### Search over strain along [001] under uniaxial stress for the uniaxial stress of LaPt2GeSn (Pmm2)

Sought: the strain along [001] under uniaxial stress that gives LaPt2GeSn (Pmm2) a uniaxial stress of 0.7 GPa ± 0.1 GPa. Method: PET-OMat-S. Program: UPET 0.3.1. Calculations are available only at -3, -1.5, +1.5 and +3 %.

At -3 %, the calculation yields -0.9 GPa. The result is too low. The next setting, +1.5 %, was taken on the side indicated by the fact that more stretching needs more tensile stress. It gave 0.3 GPa. By a linear estimate from the two latest runs, the target lies at about +3.0 %. The run is made at +3 %, the nearest possible setting, and gives 0.7 GPa. The deviation from the target 0.7 GPa is within the tolerance, so the search stops here.